**Screening of crystals of space group Imm2 for a chosen minimum direct gap**

Using GPAW with HSE06@PBE, minimum direct gap is calculated candidate by candidate to find which of 15 crystals of space group Imm2 reaches 6.474 eV within 0.100 eV. All structures had previously been relaxed at the r2SCAN level.

The table below lists the known mean atomic mass of every candidate.

```
candidate    mean atomic mass (u)
P3N5                         20.4
Al3AsPN                      33.5
Cd3Te2Se                    111.9
Si2GeSnO8                    31.3
Cd5SeS4                      76.9
Al4GaP4N                     31.6
Zn5SeS4                      53.4
SiGe                         50.4
CsRbPdBr5Cl                  84.4
MgZn2Hg2S5                   71.7
Mg2SiH2O5                    15.9
Ca3ZnO4                      31.2
HfSi2SnO8                    40.1
CsRbSnI5Cl                  111.9
Si2SnCO8                     26.2
```

Earlier results for crystals of space group Imm2 indicate that those with a higher mean atomic mass mostly have a smaller minimum direct gap, which is used to guide the search. First in line is Si2SnCO8, with a minimum direct gap of 4.389 eV. Since the value is too low, Mg2SiH2O5 is tried next, having a lower mean atomic mass of 15.9 u. It yields 6.486 eV. With this, the crystal sought is found after two runs.